The strain along [100] under uniaxial stress at which TaVO5 (Cm) has a minimum direct gap of 1.72 eV (tolerance 0.01 eV) is determined from a series of PBEsol calculations with VASP. Calculations are available only at 0, +1.5, +3 and +4.5 %.

The search begins at 0 % with a result of 1.77 eV.

The value from the first run, taken at the outermost setting, was too high. This left one side of the range open, and +3 % was tried next, with the result 1.68 eV.

A straight line through the last two results puts the target near +1.7 %. At +1.5 %, the nearest setting available, the value is 1.72 eV.

The deviation from the target 1.72 eV is within the tolerance, so the search stops here.